Which of 15 crystals of space group I-4m2 has a minimum optical phonon frequency of 49.8 cm⁻¹, within 4.0 cm⁻¹? Candidates are calculated one after another with PBEsol in VASP 6.6.1. The table lists the mean nearest-neighbour distance for each candidate, known from earlier calculations.

```json
[
  {"candidate": "Cd3Te2S", "mean nearest-neighbour distance (Å)": 2.68},
  {"candidate": "Al2GaAs2N", "mean nearest-neighbour distance (Å)": 2.21},
  {"candidate": "ZrPtRuSi2", "mean nearest-neighbour distance (Å)": 2.47},
  {"candidate": "Al2GaP2N", "mean nearest-neighbour distance (Å)": 2.16},
  {"candidate": "KMnAuS2", "mean nearest-neighbour distance (Å)": 2.69},
  {"candidate": "Ga2BAsP2", "mean nearest-neighbour distance (Å)": 2.22},
  {"candidate": "Be4CdSe5", "mean nearest-neighbour distance (Å)": 2.27},
  {"candidate": "AlGa2As2N", "mean nearest-neighbour distance (Å)": 2.25},
  {"candidate": "HfGeO4", "mean nearest-neighbour distance (Å)": 1.93},
  {"candidate": "KMnAgS2", "mean nearest-neighbour distance (Å)": 2.69},
  {"candidate": "Zn2CdO3", "mean nearest-neighbour distance (Å)": 2.01},
  {"candidate": "Ga3AsN2", "mean nearest-neighbour distance (Å)": 2.07},
  {"candidate": "KMnCuS2", "mean nearest-neighbour distance (Å)": 2.57},
  {"candidate": "Sc2InN3", "mean nearest-neighbour distance (Å)": 2.10},
  {"candidate": "AlCuPt2", "mean nearest-neighbour distance (Å)": 2.65}
]
```

Earlier results for crystals of space group I-4m2 show that those with a larger mean nearest-neighbour distance mostly have a lower minimum optical phonon frequency. This guides the choice among the candidates.

1. The search opens with Ga3AsN2, whose minimum optical phonon frequency comes out as 86.7 cm⁻¹.
2. Since the result exceeds the target, Be4CdSe5 follows, its mean nearest-neighbour distance being larger at 2.27 Å. The result is 48.4 cm⁻¹.

With this result, the crystal sought has been found, and the search stops after two runs.